Calculations with MS2 in GPAW 26.7.0 are made, one candidate after another, to find which of 13 crystals with the zinc-blende structure reaches an effective hole mass of 0.316 mₑ within 0.010 mₑ. The table below gives, for each candidate, the minimum direct gap obtained in earlier calculations.

```
candidate,minimum direct gap (eV)
BeSe,5.19
SiGe,2.52
BN,9.83
CdSe,0.92
GaP,2.27
ZnSe,1.68
BeTe,4.10
SiC,4.88
AlP,4.07
ZnTe,1.61
GaSb,0.42
SnC,0.79
AlSb,2.29
```

The choice follows a trend seen in earlier results for crystals with the zinc-blende structure, in which a larger minimum direct gap mostly goes with a larger effective hole mass.

1. For BeSe, the first candidate, the calculation yields 0.387 mₑ.
2. A smaller minimum direct gap is called for, as the last value was too high. For AlP, with a minimum direct gap of 4.07 eV, the calculation gives 0.385 mₑ.
3. This is too high, so a crystal with a smaller minimum direct gap is taken next: SiGe, whose minimum direct gap is 2.52 eV. It gives 0.191 mₑ.

The search is concluded with a negative result. According to the results so far and the rule applied, the minimum direct gap of the sought crystal ought to lie in the interval from 2.52 eV to 4.07 eV. Every untried candidate lies outside it. The closest value recorded is 0.385 mₑ, for AlP.